We are looking for a crystal among 10 crystals of two elements whose linear thermal expansion coefficient at 300 K is 17 ×10⁻⁶/K to within 1 ×10⁻⁶/K. The linear thermal expansion coefficient at 300 K is calculated for one candidate after another, using PBEsol in VASP. Earlier calculations already give the bulk modulus of each candidate, as listed in the following table.

```json
[
  {"candidate": "AlNi", "structure": "WC type", "bulk modulus (GPa)": 157},
  {"candidate": "NbV3", "structure": "Fm-3m", "bulk modulus (GPa)": 189},
  {"candidate": "YGa2", "structure": "P6/mmm", "bulk modulus (GPa)": 81},
  {"candidate": "CuRu", "structure": "WC type", "bulk modulus (GPa)": 243},
  {"candidate": "SnSb", "structure": "rock salt", "bulk modulus (GPa)": 59},
  {"candidate": "MoC", "structure": "P6_3/mmc", "bulk modulus (GPa)": 293},
  {"candidate": "OsB2", "structure": "P6_3/mmc", "bulk modulus (GPa)": 345},
  {"candidate": "PtP2", "structure": "Pa-3", "bulk modulus (GPa)": 197},
  {"candidate": "CsI", "structure": "rock salt", "bulk modulus (GPa)": 10},
  {"candidate": "CuAu3", "structure": "Cu3Au type", "bulk modulus (GPa)": 173}
]
```

For crystals of two elements, earlier results show that the bulk modulus and the linear thermal expansion coefficient at 300 K mostly move in opposite directions, so that a higher bulk modulus goes with a smaller linear thermal expansion coefficient at 300 K. We used this trend to pick the next candidate.

The calculation for YGa2, the first candidate, gives 13 ×10⁻⁶/K. That is too low. The next candidate should have a lower bulk modulus, so we choose SnSb, with 59 GPa, and obtain 17 ×10⁻⁶/K. This is the crystal we were looking for, so the search ends here after two runs.